### Finding the biaxial strain in the (0001) plane that gives TaWN2 (P-6m2) a chosen mean nearest-neighbour distance

Which biaxial strain in the (0001) plane gives TaWN2 (P-6m2) a mean nearest-neighbour distance of 2.196 Å, within 0.001 Å? To find out, we calculate the mean nearest-neighbour distance with r2SCAN in VASP 6.6.1 at several settings. We can carry out runs at -3.6, -2.4, -1.2 and 0 % and at no other settings.

Starting at 0 %, we find 2.205 Å. So far the value is too high. Physics gives a clear hint here: stretching a crystal usually moves its atoms apart. Following that hint, we move to -1.2 % and obtain 2.196 Å. This meets the tolerance, and no further runs are needed.